To find the biaxial strain in the (100) plane that brings the minimum direct gap of B3P2N (Imm2) to 0.75 eV (within 0.01 eV), a series of LDA calculations was run in SIESTA. Relaxation of the crystal structures had been carried out with PBEsol beforehand. Only the following settings can be checked: 0, +1, +2 and +3 %.

At 0 %, the starting point, the result is 0.99 eV. Too high at the extreme setting means every candidate left lies on one side of it. The next run uses +2 % and returns 0.84 eV. A straight line through the last two runs reaches the target at about +3.2 %. The nearest available setting is +3 %, which gives 0.75 eV. The result meets the target (0.75 eV) within tolerance. Search complete.